The question is simple to state: what share of P replaced by N gives AlP (zinc blende) a lattice parameter a of 4.36 Å, to within 0.05 Å? Calculations with LDA in CP2K 2026.2 provide the answer. The settings at which I am able to carry out runs are 0, 25, 50, 75 and 100 %.

The first run, at 25 %, gives 5.14 Å. The value so far is too high, but I do not yet know which way to go. A second run at 75 % gives 4.61 Å. A linear estimate based on the last two runs gives about 99 %. Since 100 % is the nearest setting available, I run it and find 4.33 Å. With this I have reached 4.36 Å within the tolerance, after three runs in all.